**Screening films with (100) faces for a chosen electron affinity**

Among 13 films with (100) faces, I looked for one with an electron affinity of 3.717 eV (within 0.100 eV), calculating the candidates one after another with PBE in GPAW.

The table below lists the band gap for each candidate, taken from earlier calculations.

<table>
<tr><th>candidate</th><th>crystal structure</th><th>film</th><th>band gap (eV)</th></tr>
<tr><td>NaCuO2(100)</td><td>C2/m</td><td>11.5 Å</td><td>0.373</td></tr>
<tr><td>CaTa2O6(100)</td><td>P4_2/mnm</td><td>4.9 Å</td><td>3.419</td></tr>
<tr><td>NaBiS2(100)</td><td>Fdd2</td><td>4.1 Å</td><td>2.145</td></tr>
<tr><td>Na4ZrCO6(100)</td><td>C2</td><td>9.3 Å</td><td>2.866</td></tr>
<tr><td>ZnSiO3(100)</td><td>C2/m</td><td>5.9 Å</td><td>3.015</td></tr>
<tr><td>ZrHfO4(100)</td><td>Pmmn</td><td>7.2 Å</td><td>3.583</td></tr>
<tr><td>In3Sb2As(100)</td><td>Imm2</td><td>4.6 Å</td><td>1.160</td></tr>
<tr><td>CaHfTeO2(100)</td><td>I4mm</td><td>3.8 Å</td><td>1.657</td></tr>
<tr><td>Na3AsSe4(100)</td><td>P-42_1c</td><td>18.6 Å</td><td>0.712</td></tr>
<tr><td>NaLaTi2O6(100)</td><td>I-42m</td><td>5.5 Å</td><td>3.151</td></tr>
<tr><td>Si3Ge2(100)</td><td>C2/m</td><td>11.4 Å, H-capped</td><td>1.056</td></tr>
<tr><td>Zn3Te2S(100)</td><td>I-4m2</td><td>4.2 Å</td><td>1.784</td></tr>
<tr><td>Ga5Sb4As(100)</td><td>Imm2</td><td>8.7 Å</td><td>0.643</td></tr>
</table>

Earlier results for films with (100) faces show that those with a larger band gap mostly have a smaller electron affinity, which helps guide the choice of the next candidate. First up is CaHfTeO2(100), with a result of 2.682 eV. As the result lies below the target, the search continues with Ga5Sb4As(100), where the band gap is smaller at 0.643 eV, and obtains 3.986 eV. Drawing a straight line through the two most recent results suggests a band gap near 0.852 eV, so the next candidate is Na3AsSe4(100), with 0.712 eV, which yields 4.791 eV. For Na3AsSe4(100) the value went the wrong way despite the rule of thumb, which shows that the band gap alone does not decide the outcome. Even so, the search goes on. Being too high, this calls for a candidate with a band gap that is larger. In3Sb2As(100), at 1.160 eV, gives 3.744 eV. This is the one we were after, which ends the search after four runs.